**Effective hole mass of Zr3HfSe12 (Cm) as a function of strain along [010] under uniaxial stress**

The goal is the strain along [010] under uniaxial stress at which Zr3HfSe12 (Cm) has an effective hole mass of 0.66 mₑ, to within 0.01 mₑ. Runs use r2SCAN+D3(BJ) in the unnamed code. Runs are only possible at the settings -3, -1.5, 0, +1.5 and +3 %.

Starting at −3 %, the result is 0.45 mₑ. −1.5 % is tried next and gives 0.50 mₑ. It was the only direction left, because the first run used an extreme setting and its value was too low. From a linear estimate the target lies at about +3.3 %. Running at the nearest setting, +3 %, yields 0.68 mₑ. The target is bracketed by −1.5 % and +3 %. Running at +1.5 % yields 0.65 mₑ. That meets the target of 0.66 mₑ: at +1.5 %, the result is 0.65 mₑ, after four runs.